Finding the share of Ba replaced by Sr that gives BaCoO2 (P3_121) a chosen lattice parameter a

Let's find the share of Ba replaced by Sr at which the lattice parameter a of BaCoO2 (P3_121) hits 5.460 Å, within 0.010 Å. We use the unnamed code with LDA for each run. The settings we can run are 0, 33.3, 66.7 and 100 %, and those are the only ones available to us.

We begin at 0 %, which gives 5.619 Å.

Starting at the edge of the available settings gave a value above what we want. Nothing lies past that edge, so the search can only continue inward, with 66.7 %. That run gives 5.496 Å.

From the last two runs, a linear estimate says about 86 %. We go to 100 %, as close as we can get, and the result is 5.422 Å.

The target lies between the results for 66.7 % and 100 %, which are neighbouring settings, but neither result is within the tolerance. The closest is 66.7 %, with 5.496 Å. A straight line between the two results reaches 5.460 Å at about 83 %.